Here we search 11 crystals that contain zinc for a density of 5.194 g/cm³, allowing 0.090 g/cm³. The calculations use PET-OMAD-S in UPET and treat one candidate at a time.

The following table shows the mean atomic mass for all candidates, taken as known.

| candidate | structure | mean atomic mass (u) |
|---|---|---|
| Zn4HgTe2Se2S | R3m | 90.73 |
| ZnCd2Se3 | P3m1 | 87.85 |
| CaZn2BiAs | P3m1 | 90.95 |
| Zn2Cd3HgTe6 | Cm | 119.51 |
| ScZn3 | P6_3/mmc | 60.27 |
| Li6ZnO4 | P4_2/nmc | 15.55 |
| MgZn3O4 | Pm | 35.56 |
| ZnTe | wurtzite | 96.49 |
| ZrZnSb2 | R3m | 100.03 |
| Ti2ZnCuSi4 | P-4m2 | 42.12 |
| Mg2Zn3SnSe3S3 | P31m | 58.05 |

For crystals that contain zinc, earlier results suggest a simple trend: the mean atomic mass and the density tend to rise together, so a higher mean atomic mass mostly means a higher density. We let this trend guide the search. The first candidate is ZnTe, and its density comes out as 5.718 g/cm³. This is too high, so we turn to a crystal with a lower mean atomic mass: ZnCd2Se3, whose mean atomic mass is 87.85 u. It gives 5.575 g/cm³. A linear estimate gives a mean atomic mass of about 64.83 u. Among the remaining candidates, ScZn3 comes closest at 60.27 u. It gives 6.379 g/cm³. The result for ScZn3 moved away from the target, against the rule of thumb, so the mean atomic mass is not all that counts. We continue the search. Since the value is too high, the next candidate should have a lower mean atomic mass. We take Li6ZnO4, with 15.55 u, which gives 2.913 g/cm³. The last two results give a linear estimate. The target should lie at a mean atomic mass of about 44.98 u. Among those left, Ti2ZnCuSi4 is closest at 42.12 u. It yields 5.161 g/cm³. With this, the target of 5.194 g/cm³ is met, and the search among the crystals ends.